**Finding the share of Al replaced by Sc at which AlN (wurtzite) reaches a target lattice parameter a**

At which share of Al replaced by Sc does the lattice parameter a of AlN (wurtzite) reach 3.698 Å, within 0.030 Å? This question is answered by calculations with PET-OMAD-S in UPET 0.3.1. Runs are available at 0, 33.3, 50, 83.3 and 100 % and at no other settings.

Starting at 0 %, the value comes out as 3.114 Å. An extreme setting was tried first. Its result falls short of the target, which leaves settings on one side only. Next: 33.3 %, with 3.266 Å. The result approached the target but did not reach it. The next run, at 83.3 %, gives 3.623 Å. The last two runs suggest, by a linear estimate, a setting of about 94 %. The closest one available is 100 %, and it yields 3.691 Å. This agrees with the target of 3.698 Å within the tolerance, which concludes the search after four runs.

The following table records each of the preceding runs, arranged in the order in which they were made.

| share replaced (%) | a (Å) |
|---|---|
| 0 | 3.114 |
| 33.3 | 3.266 |
| 83.3 | 3.623 |
| 100 | 3.691 |